We looked for the biaxial strain in the (100) plane that brings the minimum direct gap of Mg3AsP (Cmme) to 0.87 eV, with a tolerance of 0.01 eV, using PBE in FLEUR. Our choice was restricted to the settings we could actually run, which were -3, -2, -1 and 0 %.

The run at 0 % comes out at 0.68 eV. The value from the first run, at the extreme setting, was too low. With only one direction left to go, we moved on to -1 %. This run gave 0.76 eV. A straight line through the last two runs reaches the target at about -2.4 %. The nearest setting we can use is -2 %, and it gives 0.84 eV. Since the last step helped but did not reach the target, we continued to -3 %, which gives 0.86 eV. This is close enough to 0.87 eV, and we are done after four runs.